The target is a volume per atom of 35.95 Å³ for In7Te10 (R32), with a tolerance of 0.10 Å³. The setting to be varied is the biaxial strain in the (11-20) plane. All runs use PBEsol in the unnamed plane-wave code. Only the settings -2.4, -1.2, 0, +1.2 and +2.4 % can be computed. Values between them are not available.

We begin at 0 %. The result is 35.39 Å³.

So far the result is too low. It is known that stretching a crystal usually gives it more volume. The search therefore moves to +1.2 %. The value there is 35.94 Å³.

This lies within the tolerance of the target, so the search ends.